# Searching crystals that contain chlorine for a given longitudinal speed of sound

To find which of 11 crystals that contain chlorine reaches a longitudinal speed of sound of 4.4 km/s (within 0.1 km/s), I calculated candidates one after the other using SevenNet-0 in SevenNet. The table below collects the volume per atom of the candidates from earlier calculations.

```
candidate     structure  volume per atom (Å³)
Cs3Mg3Br7Cl2       C2/m                33.086
CsGaCl3           Fm-3m                29.785
Ba2SiN2Cl2         C2/m                26.642
NaCl          rock salt                22.998
LaLuPCl             R3m                24.277
LiCl          rock salt                16.944
Sr2ClF3             R3m                20.623
Cs4TiGeCl12        R-3m                33.101
La2C2BrN4Cl          Pm                16.768
Li8H6BrClO6          Pm                11.963
Cs2Sr2BrCl5      I4/mmm                38.507
```

The guide here was a trend from earlier results for crystals that contain chlorine, in which a larger volume per atom mostly comes with a lower longitudinal speed of sound.

La2C2BrN4Cl came first and gave 4.8 km/s.

Since the result was too high, I moved to a crystal with a larger volume per atom, Sr2ClF3 (20.623 Å³), and got 4.4 km/s.

That matches the target of 4.4 km/s, so the search among the crystals ended here after two runs.